The task is to find the biaxial strain in the (001) plane at which the density of Si (diamond) reaches 2.27 g/cm³, within 0.01 g/cm³. Each run is a PBEsol calculation in Quantum ESPRESSO 7.5. The set of permitted settings is limited to -1, 0, +1 and +2 %.

At -1 %, the first run yields 2.36 g/cm³. The current value is too high. Since stretching a crystal usually lowers its density, the next run uses 0 %, which gives 2.33 g/cm³. The last two runs define a straight line that meets the target at about +2.0 %. The nearest possible setting, +2 %, yields 2.27 g/cm³. With this result inside the tolerance, the workflow finishes after three runs.